Determination of the pressure at which Al2GaCu2 (P3m1) attains a target lattice parameter c

Calculations with PBEsol in VASP 6.6.1 were used to find the pressure that brings the lattice parameter c of Al2GaCu2 (P3m1) to 4.9448 Å within 0.0050 Å. Calculations are available only at 0, 2, 4, 6 and 8 GPa.

Starting at 0 GPa, the calculation gives 4.9740 Å. The value obtained so far is too high, and pressure usually shortens the lattice parameters. The search therefore moved to 4 GPa, where the result is 4.9178 Å.

A straight line through the last two runs reaches the target at about 2.1 GPa. The nearest available setting is 2 GPa, which gives 4.9441 Å. This meets the target within the tolerance, so the search terminates.